MgZn3O4 (I-42m): mean nearest-neighbour distance controlled by biaxial strain in the (001) plane

The mean nearest-neighbour distance of MgZn3O4 (I-42m) is to be brought to 1.995 Å, within 0.001 Å, by varying the biaxial strain in the (001) plane. Each run is a PBE calculation in VASP 6.6.1. Only the settings -1.5, -0.75, 0, +0.75 and +1.5 % are available for runs.

First run: -1.5 %, giving 1.986 Å. -0.75 % is chosen next, because the value is too low and stretching a crystal usually moves its atoms apart. It gives 1.989 Å. The last two runs give a linear estimate of about +0.75 %. At +0.75 %, the nearest available setting, the result is 1.995 Å. The result is close enough to 1.995 Å, and the search is complete after three runs.